Candidates among crystals that contain aluminium for a required density

To find which of 12 crystals that contain aluminium has a density of 4.61 g/cm³ within 0.20 g/cm³, calculations with PET-OMAD-S in UPET 0.3.1 were carried out candidate by candidate. The candidates are listed below together with their known mean atomic mass.

| candidate | structure | mean atomic mass (u) |
|---|---|---|
| LiAl | Fd-3m | 17.0 |
| ScAl2Ni3 | P-3m1 | 45.8 |
| Y2ScAlN4 | P2/m | 38.2 |
| AlIn2N3 | C2/m | 49.8 |
| AlAg8 | I4/mmm | 98.9 |
| Al3GaSb3As | R3m | 73.9 |
| Al2HgTe4 | P-42m | 109.3 |
| Al2CuAu | P2/m | 78.6 |
| Al5In2 | C2/m | 52.1 |
| Al5AsP4 | I-4m2 | 33.4 |
| AlGa3As2N2 | Pm | 51.8 |
| Al3In | I4/mmm | 48.9 |

Earlier results for crystals that contain aluminium show that those with a higher mean atomic mass mostly have a higher density. This relation was used to guide the choice of candidates.

1. A value of 2.65 g/cm³ was obtained for the first candidate, Al5AsP4.
2. Too low a result led to the choice of a crystal with a higher mean atomic mass, namely Al5In2 (52.1 u), which yielded 4.49 g/cm³.

The result matches the target of 4.61 g/cm³, and the search among the crystals was ended.